We have been working through 9 crystals of space group P-6m2 that contain oxygen to find one with a volume per atom of 9.76 Å³, within 0.50 Å³, by calculating the volume per atom of each candidate in turn with PBE in the unnamed code. The table below gives the mean atomic mass of each candidate, which was known before the search began.

| candidate | mean atomic mass (u) |
|---|---|
| La2HfO2 | 97.7 |
| Mg3NbO2 | 33.0 |
| AlO2 | 19.7 |
| GaGeO4 | 34.4 |
| NaTa3O2 | 99.6 |
| MgSi4O8 | 20.4 |
| ZnBeTeO | 54.5 |
| Zn5O3 | 46.9 |
| ZnBe2O3 | 21.9 |

Since earlier work on crystals of space group P-6m2 that contain oxygen found that a higher mean atomic mass usually accompanies a larger volume per atom, the candidates were chosen with this in mind. A first calculation, for GaGeO4, yielded a volume per atom of 12.12 Å³. Since the value lay above the target, the next candidate was MgSi4O8, which has a lower mean atomic mass of 20.4 u, and its calculation returned 16.21 Å³. With MgSi4O8, the result moved away from the target instead of toward it, a reminder that the mean atomic mass does not decide everything. The search continued. Since the value lay above the target, the next candidate was AlO2, which has a lower mean atomic mass of 19.7 u, and its calculation returned 9.91 Å³. That matches the target of 9.76 Å³, and the search was complete.